I looked for the share of Mo replaced by W at which Mo (bcc) has a transverse speed of sound of 3.493 km/s, allowing 0.030 km/s either way, and used r2SCAN in the unnamed plane-wave code for every run. The settings are limited to 0, 25, 50, 75 and 100 %, so any run has to use one of them.

The search began at 100 %, with a result of 2.890 km/s. My first run used a setting at one end of the available range, and its value was already too low. That left only the settings on one side, so I ran 50 % next, which gave 3.135 km/s. The value moved the right way, not far enough. At 25 %, further on, I got 3.298 km/s. That moved toward the target without reaching it. I continued to 0 % and got 3.484 km/s. Since this lies within the tolerance, no further runs were needed. The search took four runs in total.